We now ask at which biaxial strain in the (0001) plane the volume per atom of WMoSe4 (P-6m2) reaches 19.557 Å³, to within 0.040 Å³, and we answer this with calculations using PBE+D3(BJ) in VASP. The calculations, however, can be carried out only at -0.75, 0, +0.75 and +1.5 %, so any answer has to come from among these settings.

We begin at 0 %, where the calculation yields 19.804 Å³. So far the result is too high. Physics tells us that stretching a crystal usually gives it more volume, and following that hint we move to -0.75 %, where the value comes out at 19.568 Å³. This meets the target of 19.557 Å³ within the tolerance, which brings the search to an end.